Among 12 crystals of three elements, one is sought with an effective electron mass of 0.28 mₑ, within 0.03 mₑ. Since each effective electron mass must be calculated with rev-vdW-DF2 in VASP, the candidates are taken one by one.

The table below lists the minimum direct gap of every candidate, taken from earlier calculations.

| candidate | minimum direct gap (eV) |
|---|---|
| SnPb3O4 (I4mm) | 1.9 |
| MgSnO2 (Pm) | 1.8 |
| W3Te4Se2 (P3m1) | 0.5 |
| Ge2H2O3 (R-3) | 4.5 |
| ZrPtS4 (P2/m) | 0.8 |
| HfSnO3 (R-3) | 3.3 |
| In3B5N8 (Pmm2) | 0.3 |
| As3H5O10 (P-1) | 3.1 |
| MgGeO2 (Amm2) | 1.5 |
| Hf4SeS7 (P3m1) | 1.3 |
| Ge2BrN (Pmn2_1) | 1.1 |
| ZnPbSe2 (Cm) | 1.0 |

The choice is guided by earlier results for crystals of three elements, which show that those with a larger minimum direct gap mostly have a larger effective electron mass. The first candidate is ZnPbSe2, and its effective electron mass comes out as 0.15 mₑ. Since the value lies below the target, MgGeO2 follows, with its larger minimum direct gap of 1.5 eV. It yields 0.44 mₑ. According to a straight line through the last two points, the target lies at a minimum direct gap of about 1.2 eV. The remaining candidate closest to this is Ge2BrN (1.1 eV), giving 0.30 mₑ. Since this is within the tolerance, this crystal is the one that was looked for.